Finding the strain along [11-20] under uniaxial stress that gives Bi5Sb3 (R3m) a target transverse strain

You vary the strain along [11-20] under uniaxial stress for Bi5Sb3 (R3m) until its transverse strain comes to 0.659 % within 0.060 %. The calculations run in VASP with r2SCAN. You can run the calculation only at -1.6, -0.8, +0.8 and +1.6 %.

The search begins at +1.6 %, which gives -0.605 %. So far the result is too low. We know that a crystal that is stretched in one direction usually shrinks across it. This tells us which side to search, and the next run uses -0.8 %, which gives 0.311 %. A straight line through the two latest points meets the target at roughly -1.71 %. At -1.6 %, the nearest setting, the result is 0.638 %. That meets the target within the tolerance. The search ends here, after three runs.